## Strain along [110] under uniaxial stress needed for a given electronic permittivity in AlAs (zinc blende)

This entry records a search for the strain along [110] under uniaxial stress at which AlAs (zinc blende) attains an electronic permittivity of 9.654 to within 0.009, using PBEsol in the unnamed plane-wave code. For this question the available runs cover -3, -1.5, 0, +1.5 and +3 % only.

A first calculation at 0 % returns 9.514. The value lies below the target. With only one point it is unclear in which direction to move, so the next run is at -3 %. It gives 9.479. Moving in that direction took the value further from the target, so the next run is made at +1.5 %, in the opposite direction, and gives 9.572. Still short of the target after a step in the right direction, the next run goes on to +3 % and gives 9.655. The result lies within the allowed deviation from the target, so the search ends after four runs. If one interpolates between the runs, the point where the value is exactly 9.654 lies near +2.98 %.